# Matching a wanted ionisation energy within sheets that contain chromium: a computational search

Among 9 sheets that contain chromium, we look for an ionisation energy of 5.793 eV, allowing 0.060 eV. Candidates are calculated one after another with PBEsol in VASP 6.6.1. For each candidate, the band gap is already known from earlier calculations:

\begin{tabular}{lr}
\hline
candidate & band gap (eV) \\
\hline
CrSnTe3 & 0.15 \\
CrAlBr6 & 1.77 \\
CrBr3 & 1.54 \\
CrSiTe3 & 0.36 \\
CrCoS2Br2 & 0.00 \\
CrBr2Cl & 1.55 \\
CrGaBr6 & 1.61 \\
Cr2BrClO2 & 0.55 \\
CrSBr & 0.43 \\
\hline
\end{tabular}

For sheets that contain chromium, earlier results suggest that the ionisation energy is mostly higher where the band gap is larger, and the search follows this trend.

1. CrBr2Cl comes first, and its ionisation energy is 6.175 eV.
2. The result is above the target. Next is CrBr3, with a smaller band gap of 1.54 eV, giving 6.117 eV.
3. The value is above the target. The next candidate should have a smaller band gap. Cr2BrClO2 has 0.55 eV, and it gives 5.322 eV.

After three runs, the search ends without a match. The results so far, together with the rule guiding the search, place the wanted band gap between 0.55 eV and 1.54 eV, but none of the untried candidates falls in that range. The closest result was that of CrBr3, at 6.117 eV.